The aim is to find which of 11 crystals that contain nickel has a density of states near the Fermi level of 0.54 states/eV per atom, to within 0.04 states/eV per atom. The density of states near the Fermi level is calculated for one candidate at a time with PBEsol in VASP 6.6.1. Earlier calculations give the following values of volume per atom for the candidates.

| candidate | volume per atom (Å³) |
|---|---|
| InNi3PdBi (P3m1) | 14.77 |
| Ni2AsP (P-6m2) | 13.01 |
| Co2Ni2GePb (P3m1) | 12.97 |
| FeCo2Ni (C2/m) | 10.69 |
| NbAlNi2 (Heusler) | 12.99 |
| Fe3Ni2Rh (P3m1) | 11.59 |
| Hf2NiPtSi4 (Pm) | 14.56 |
| Co2NiIr (P3m1) | 11.63 |
| MnNi7 (Cmmm) | 10.60 |
| NiPdPt2Si2Ge2 (Pm) | 14.75 |
| NiPtIr2Si4 (Amm2) | 13.14 |

Earlier results for crystals that contain nickel show that those with a larger volume per atom mostly have a lower density of states near the Fermi level, and this guides the choice of candidates. Starting with NbAlNi2 gives a density of states near the Fermi level of 0.63 states/eV per atom. Since the result is above the target, NiPtIr2Si4 is chosen next for its larger volume per atom of 13.14 Å³. Its result is 0.28 states/eV per atom. With the value below the target, a candidate with a smaller volume per atom is needed, and Ni2AsP (13.01 Å³) gives 0.49 states/eV per atom. On the basis of the search rule and the values obtained, the required volume per atom lies between 12.99 Å³ and 13.01 Å³. None of the candidates not yet calculated has a volume per atom in this interval, and the search therefore stops here. The nearest value obtained was 0.49 states/eV per atom, for Ni2AsP.